For Zr3TiO8 (I-42m), the question is at which biaxial strain in the (001) plane the mean nearest-neighbour distance reaches 1.987 Å, within 0.001 Å. Calculations with PBEsol in VASP 6.6.1 answer it one run at a time. Only the following settings can be computed: -0.8, 0, +0.8 and +1.6 %.

At 0 %, the starting point, the result is 1.980 Å. It is known that stretching a crystal usually moves its atoms apart. Because the result obtained so far is too low, the next run uses +1.6 %, and it yields 1.994 Å. The last two points, joined by a straight line, suggest about +0.80 %. So the next run is at +0.8 %, the nearest setting, with a result of 1.987 Å. The target of 1.987 Å has now been reached closely enough, and the search finishes after three runs.